## Crystals that contain niobium and their Young's moduli: finding the one we needed

Among 12 crystals that contain niobium, we looked for a crystal whose Young's modulus came to 399.11 GPa, to within 20.00 GPa, running PET-OMat-S in UPET 0.3.1 for one candidate at a time.

From earlier calculations we already had the formation energy of each candidate, listed below.

```
candidate,formation energy (eV/atom)
TaNbN2 (Pmm2),-1.1741
TaNb2P3 (Imm2),-0.9636
Nb6SiPb (Pm-3),-0.0949
Nb3Si4As2 (C222),-0.4219
Ta2Nb2WSi5 (R-3m),0.0063
Nb2W2C3 (I4/mmm),-0.1991
TaNb4N5 (Amm2),-1.1586
HfNbCN (I4_1md),-1.1218
TaNb2 (Fmmm),0.0019
Ta5Nb5Ge6 (Cm),-0.4133
NbW4 (I4/mmm),-0.0361
NbAlRhW (P4mm),-0.2468
```

Among crystals that contain niobium, earlier results showed a higher formation energy mostly going with a lower Young's modulus, and that guided which candidate we picked. Our first calculation was for Ta2Nb2WSi5 and gave a Young's modulus of 131.48 GPa. To bring the value up, the next pick had a lower formation energy. It was TaNb2P3, whose formation energy was -0.9636 eV/atom, and the result was 276.58 GPa. With the result below the target, we chose TaNbN2, which had a lower formation energy at -1.1741 eV/atom, and got 540.24 GPa. Going by a straight line through the two latest results, we wanted a formation energy near -1.0614 eV/atom. That pointed to HfNbCN, with -1.1218 eV/atom, which gave 386.34 GPa. We stopped at HfNbCN, with 386.34 GPa, close enough to 399.11 GPa and reached after four runs.